At which share of As replaced by P does the shear modulus of Al2Ga2InAs5 (Cm) reach 40.61 GPa, within 0.30 GPa? Calculations with MACE-MPA-0 in MACE are used to answer this. Calculations are available at 20, 60, 80 and 100 % and at no other settings.

We begin at 20 %, where the calculation yields 32.37 GPa. Too low a value from the first run, made at the end of the available range, leaves only one direction open. The next run therefore uses 80 % and gives 39.79 GPa. Since the value moved towards the target without getting there, 100 %, further in the same direction, is tried next and gives 40.60 GPa. Here the result agrees with the target of 40.61 GPa to within the tolerance, and the search closes after three runs.